Finding a crystal with a chosen minimum direct gap among crystals that contain carbon

In this example we had 9 crystals that contain carbon and wanted to find one with a minimum direct gap of 2.2 eV, within 0.1 eV. We calculated the minimum direct gap with HSE03 in the unnamed plane-wave code, one candidate at a time. We did not relax the structures in this step. They had already been relaxed with r2SCAN.

The table below lists the mean atomic mass of each candidate, which was already known before the search.

| candidate | structure | mean atomic mass (u) |
|---|---|---|
| HfSi5C6 | P3m1 | 33 |
| ZrSi5C6 | P3m1 | 25 |
| SnC | zinc blende | 65 |
| CsCN | Amm2 | 53 |
| SiC2 | P3m1 | 17 |
| TiSi5C6 | P3m1 | 22 |
| SnC | P3m1 | 65 |
| SnC | wurtzite | 65 |
| SnC | P6_3mc | 65 |

Our choice was guided by earlier results for crystals that contain carbon. In those, a higher mean atomic mass had mostly come with a smaller minimum direct gap. Our first calculation was for HfSi5C6, which gave 1.9 eV. This was too low, so next we chose a crystal with a lower mean atomic mass: ZrSi5C6, whose mean atomic mass is 25 u. It gave 1.5 eV. Here the rule of thumb failed: the result for ZrSi5C6 was further from the target than before. Other things besides the mean atomic mass played a part, so we went on. Since the value was too low, the next candidate needed a lower mean atomic mass. We took SiC2 (17 u), which gave 3.9 eV. A straight line through the last two results put the target at a mean atomic mass of about 23 u. Of the candidates left, TiSi5C6 came nearest (22 u), and it gave 2.1 eV. Its result fell within the tolerance of the target, and we ended the search after four runs.